Which pressure gives Si (diamond) the wanted longitudinal speed of sound

To find the pressure at which the longitudinal speed of sound of Si (diamond) is 8.838 km/s, within 0.020 km/s, I ran a series of calculations with PBEsol in VASP. Runs are possible only at 0, 2, 4, 6 and 8 GPa, so that is the set of settings to choose from.

To begin with I tried 0 GPa, which gave 8.700 km/s. Because the run at the end of the range already gave too low a value, the remaining candidates all lay on one side of it. Of those, 2 GPa was next, and it gave 8.833 km/s. Since this lies within the tolerance, the search was complete after two runs.